Search over biaxial strain in the (100) plane for a given mean nearest-neighbour distance of Sn2SeS3 (Cm)

This section determines, by PBE+D3 calculations in VASP, the biaxial strain in the (100) plane that brings the mean nearest-neighbour distance of Sn2SeS3 (Cm) to 2.627 Å with a tolerance of 0.002 Å. The set of permitted settings is limited to -1.5, -0.75, 0, +0.75 and +1.5 %, and any run must use one of these.

At 0 %, the starting point, the result is 2.613 Å.

It is known that stretching a crystal usually moves its atoms apart. With the present value too low, the search therefore moves to +1.5 %, which returns 2.628 Å. This is within tolerance of the target, so the search ends here.